Screening crystals that contain sulfur for a chosen volume per atom

One at a time, 13 crystals that contain sulfur are calculated with PBE in VASP 6.6.1 until one has a volume per atom of 15.3 Å³, within 0.5 Å³. For all candidates the mean atomic mass is known beforehand:

```
candidate    structure  mean atomic mass (u)
BeCd3S4          P-43m                 59.31
ScGaS           P4/mmm                 48.91
NbInS4          P4/mmm                 55.99
GaS3             Im-3m                 41.48
MgZn5S6           P31m                 45.30
Cd3SnS4           R-3m                 73.02
Be2S              Pnma                 16.69
RuS2            I4/mmm                 55.06
MgCd2S3           P3m1                 57.55
Mg5ZnS6           P31m                 31.61
MgBeS3           P-3m1                 25.90
PtS        zinc blende                113.57
BaSr2S3          P-4m2                 68.12
```

For crystals that contain sulfur, earlier results link a higher mean atomic mass to a larger volume per atom in most cases, which guides the choice of candidate.

The first result, for ScGaS, is 23.8 Å³. This is above the target. A candidate with a lower mean atomic mass should help, and MgBeS3 has one, at 25.90 u. Its result is 18.2 Å³. The value is too high, so Be2S is tried next for its lower mean atomic mass of 16.69 u. It gives 15.1 Å³. The search therefore ends here with the crystal sought.